To find a crystal among 13 crystals of space group Fd-3m with a mean nearest-neighbour distance of 2.13 Å (within 0.02 Å), candidates were calculated one after another at the PET-MAD-S 1.6+D3(BJ) level using UPET.

The previously known mean atomic masses of the candidates are collected in the following table.

| candidate | mean atomic mass (u) |
|---|---|
| AgSbO3 | 55.5 |
| SnO2 | 50.2 |
| La2Ti2O7 | 44.1 |
| Sn3N4 | 58.9 |
| SiO2 | 20.0 |
| GeO2 | 34.9 |
| TiO2 | 26.6 |
| Si3N4 | 20.0 |
| Ge3N4 | 39.1 |
| SnS2 | 60.9 |
| Hf3N4 | 84.5 |
| VAgO3 | 41.4 |
| Zr3N4 | 47.1 |

Since earlier results for crystals of space group Fd-3m show that a higher mean atomic mass mostly goes with a larger mean nearest-neighbour distance, the candidates are chosen with this in mind.

The search starts with La2Ti2O7, which yields a mean nearest-neighbour distance of 2.06 Å. Since the result falls short of the target, we moved to a higher mean atomic mass and calculated SnO2 (50.2 u), obtaining 1.90 Å. This result for SnO2 goes against the rule of thumb, moving away from the target, and so the mean atomic mass cannot be all that matters. Since the result falls short of the target, we moved to a higher mean atomic mass and calculated SnS2 (60.9 u), obtaining 2.57 Å. On a linear estimate, the target should be met at a mean atomic mass near 53.9 u. AgSbO3, with a mean atomic mass of 55.5 u, is the nearest of the remaining crystals and gives 2.09 Å. A linear estimate from the last two results places the target near a mean atomic mass of 56.0 u. The closest remaining candidate is Sn3N4, with 58.9 u. It gives 2.11 Å. With this result, the search has found the crystal it was looking for, after five runs.